The aim here is to find the thickness of a film with (11-20) faces that gives Zn4SeS3 (P3m1) an ionisation energy of 6.470 eV, within 0.010 eV. I ran the calculations with r2SCAN in GPAW. The available settings are 3.8, 5.7, 7.7 and 9.6 Å. No runs are possible between or beyond these values.

At 7.7 Å, the first run gave 6.339 eV. The value is too low, and one run alone does not show the direction. A second run at 5.7 Å gave 6.375 eV.

Since the last step helped but fell short, I moved on to 3.8 Å, which gave 6.468 eV. Since this lies within the tolerance, no further runs were needed. The search took three runs in total.